# On the dependence of the minimum direct gap of Sb2Te3 (single layer) on biaxial strain in its plane

The question taken up next concerns Sb2Te3 (single layer): which biaxial strain in its plane gives it a minimum direct gap of 1.184 eV, to within 0.001 eV? It is settled by calculations with HSE06@PBE in GPAW. The crystal structures had been relaxed beforehand with PBE. Calculations are available at -2, -1, 0, +1 and +2 % and at no other settings.

The search opens with a run at -1 %, which gives 1.271 eV. This is too high. Since a single run does not show in which direction to move, a second run is made at 0 %. It gives 1.191 eV. The last step went in the right direction but not far enough, so the next run goes further, to +2 %. It gives 1.185 eV. Since this falls within the tolerance, the search is complete.